## Which of the films that contain titanium meets the ionisation energy requirement

Goal: pick, from 12 films that contain titanium, a crystal with an ionisation energy of 6.59 eV within 0.10 eV. The ionisation energy comes from PBEsol runs in VASP, one candidate at a time. Earlier calculations supply the band gap for every candidate. The table collects these values.

| candidate | crystal structure | film | band gap (eV) |
|---|---|---|---|
| KLaTi2O6(100) | I-42m | 5.5 Å | 3.1 |
| HfTiO4(100) | Pmma | 7.8 Å | 2.4 |
| KLaTiO4(100) | P4/nmm | 5.7 Å | 2.4 |
| TiZnO3(0001) | R-3 | 4.6 Å | 2.8 |
| Ti3V2O10(001) | – | 7 Å, V at the surface | 0.2 |
| ZrTiS4(010) | P2_1/m | 7.3 Å | 0.9 |
| KTiPBr(11-20) | R3m | 3.8 Å | 0.3 |
| MgTiIn2N4(11-20) | P-6m2 | 3.5 Å | 0.7 |
| TiO2(001) | Pnma | 13.5 Å | 2.6 |
| TiSi3C4(11-20) | P3m1 | 6.3 Å | 1.0 |
| Ti4SeO7(100) | – | 12 Å, Se at the surface | 1.2 |
| Ti2SnBrN3(110) | P4/mmm | 4.3 Å | 0.4 |

Within films that contain titanium, a larger band gap mostly means a higher ionisation energy, as earlier results show. This trend steers the selection.

First, Ti2SnBrN3(110) yields 5.30 eV.

Below target. Next comes Ti4SeO7(100), with a larger band gap (1.2 eV), and the result is 6.50 eV.

This crystal fits the target of 6.59 eV, and the search stops here.